## A wanted bulk modulus among crystals of space group Immm: search notes

I go through 14 crystals of space group Immm one by one, calculating the bulk modulus with PBEsol in VASP 6.6.1, until one is within 8 GPa of 178 GPa. For each candidate the volume per atom is already known from earlier calculations, as follows.

| candidate | volume per atom (Å³) |
|---|---|
| NiCu2 | 10.957 |
| Y2ScN3 | 13.292 |
| Ca5Se4S | 24.765 |
| Mg4CdO5 | 10.196 |
| AlGa2N3 | 9.049 |
| Sr2PdO3 | 14.809 |
| Ca2PdO3 | 12.932 |
| Sc2GaN3 | 10.679 |
| Li2TiO3 | 8.493 |
| Ba2PdO3 | 16.967 |
| LiC | 11.395 |
| Sr2PbO3 | 17.259 |
| Ca2AgPd2 | 21.245 |
| HfTaB4 | 9.351 |

I go by a trend from earlier results for crystals of space group Immm: the ones with a larger volume per atom mostly have a lower bulk modulus.

I begin with HfTaB4 and get 293 GPa.

Too high, so next a crystal with a larger volume per atom: Ba2PdO3, at 16.967 Å³. It gives 100 GPa.

Taking the last two results as a straight line, the target lies at a volume per atom near 13.889 Å³, so I calculate Y2ScN3 (13.292 Å³) next: 181 GPa.

It matches 178 GPa within the tolerance, so this is the crystal I wanted.